Target formation energy in crystals of space group R-3m: candidate search

Among 14 crystals of space group R-3m, one with a formation energy of -3.2613 eV/atom ± 0.0800 eV/atom is sought. Each candidate is calculated in turn, using TPSS in VASP. Previously calculated mean nearest-neighbour distances of the candidates are as follows.

| candidate | mean nearest-neighbour distance (Å) |
|---|---|
| Cd2SeS | 2.782 |
| CdPbSe2 | 2.928 |
| CeTi | 3.079 |
| CeZr | 3.244 |
| YScN2 | 2.334 |
| CuAsF4 | 2.111 |
| AuPt | 2.833 |
| NiAu | 2.666 |
| YSc2InN4 | 2.304 |
| CuBiF4 | 2.332 |
| CdPbS2 | 2.817 |
| AgPt | 2.799 |
| Y4Ti3SnO14 | 2.040 |
| YAlN2 | 2.215 |

The choice relies on earlier results for crystals of space group R-3m: where the mean nearest-neighbour distance is larger, the formation energy is mostly higher.

1. YScN2 is calculated first: -1.8784 eV/atom.
2. Too high. Next is CuAsF4, with the smaller mean nearest-neighbour distance of 2.111 Å, giving -1.4098 eV/atom.
3. The result for CuAsF4 moved away from the target, against the rule of thumb. Mean nearest-neighbour distance is not all that counts. The search continues. A candidate with a smaller mean nearest-neighbour distance should bring the value down. The next one is Y4Ti3SnO14, whose mean nearest-neighbour distance is 2.040 Å, and it gives -3.2291 eV/atom.

This crystal matches the target of -3.2613 eV/atom. The search ends after three runs.